# Effective electron mass across crystals that contain zinc: locating a match

One candidate at a time, PBE+D3 calculations in CP2K 2026.2 give the effective electron mass of 9 crystals that contain zinc until one reaches 0.083 mₑ, within 0.010 mₑ. Candidates and their band gap, from earlier calculations:

\begin{tabular}{lr}
\hline
candidate & band gap (eV) \\
\hline
MgZnCdO3 (Cm) & 0.9 \\
Li4ZnCdCl8 (F-43m) & 4.0 \\
ZnGeN2 (Pna2\_1) & 1.7 \\
ZnIn2S4 (I-4) & 1.5 \\
Zn2CdTe3 (P3m1) & 0.8 \\
Zn2CdSe3 (P3m1) & 0.7 \\
Zn4CdSe5 (I-4m2) & 1.0 \\
ZnSnBr6 (R3) & 1.6 \\
ZnCdBi4S8 (I-4) & 1.1 \\
\hline
\end{tabular}

Earlier results for crystals that contain zinc show that a larger band gap mostly goes with a larger effective electron mass. This guides the choice. A first run on ZnIn2S4 returns an effective electron mass of 0.183 mₑ. Too high. A crystal with a smaller band gap comes next: MgZnCdO3, at 0.9 eV. It gives 0.184 mₑ. The result for MgZnCdO3 moved away from the target, against the rule of thumb. Band gap is not all that counts. To bring the value down, the next candidate has a smaller band gap: Zn2CdSe3 (0.7 eV). It returns 0.077 mₑ. That matches 0.083 mₑ within the tolerance, so this is the crystal.